One at a time, 9 crystals of four elements are calculated with MACE-MPA-0 in MACE 0.3.16 until one reaches a longitudinal speed of sound of 5.176 km/s, within 0.080 km/s.

The table lists the volume per atom for each candidate, taken from earlier calculations.

| candidate | structure | volume per atom (Å³) |
|---|---|---|
| Sr2TiOsS6 | I4/m | 20.96 |
| Ta4GeSnC4 | P3m1 | 15.63 |
| Zn4Te2SeS | Pmm2 | 25.81 |
| ScCuSn2O6 | R3 | 12.49 |
| Ga2InAs2P | I-4m2 | 24.59 |
| Ge2SnTeSe2 | P3m1 | 26.89 |
| SrCaNb2O6 | Pmm2 | 13.47 |
| Zn4Cd2Se3S3 | Cm | 23.85 |
| MgZn2CdO4 | C2 | 14.03 |

Earlier results for crystals of four elements show that a larger volume per atom mostly goes with a lower longitudinal speed of sound. This guides the choice.

Candidate one is Ta4GeSnC4, at 3.956 km/s. Too low, so the search moves to a smaller volume per atom and takes SrCaNb2O6 (13.47 Å³), which yields 6.881 km/s. Linear estimate: a volume per atom of about 14.73 Å³. Nearest remaining candidate: MgZn2CdO4, at 14.03 Å³, giving 5.211 km/s. That matches the target of 5.176 km/s, so this is the crystal sought. The search ends after three runs.